## Search over biaxial strain in the (010) plane for a specified density of SiGe (Pmma)

The task is to find the biaxial strain in the (010) plane at which the density of SiGe (Pmma) reaches 3.98 g/cm³, to within 0.01 g/cm³. Calculations with PBEsol in VASP are used to answer it. The settings that can be calculated are -3, -2, -1 and 0 %. Values in between cannot be run.

We began at 0 %, which gives 3.93 g/cm³. The value so far is too low. Since stretching a crystal usually lowers its density, the next setting is -2 %, on the side this indicates. It gives 4.05 g/cm³. A straight line through the last two runs suggests -0.8 %. The nearest setting that can be used is -1 %, giving 3.99 g/cm³. This is within tolerance of the target, so the search ends after three runs.

The table below lists each run in turn, from first to last.

```
strain (%)  density (g/cm³)
0                      3.93
-2                     4.05
-1                     3.99
```